### On the share of Cl replaced by I required for a chosen lattice parameter a in ZrHfP2Cl2 (single layer)

For ZrHfP2Cl2 (single layer), the lattice parameter a is to be brought to 3.84 Å, within 0.01 Å, by varying the share of Cl replaced by I. Calculations with PBEsol in GPAW 26.7.0 supply the values. Calculations are available only at 0, 25, 50, 75 and 100 %.

The first run, at 25 %, gives 3.72 Å. A second point is needed, as the first is too low and says nothing about the trend. At 75 % the value is 3.82 Å. The direction was right and the step too short. At 100 %, further on, the value is 3.87 Å. No setting meets the tolerance. The target of 3.84 Å lies between the results for 75 % and 100 %, which are neighbouring settings, but neither result is close enough. The closer is 75 %, with 3.82 Å. A straight line between the two results reaches the target at about 85 %.

All runs are collected in the following table, in chronological order.

| share replaced (%) | a (Å) |
|---|---|
| 25 | 3.72 |
| 75 | 3.82 |
| 100 | 3.87 |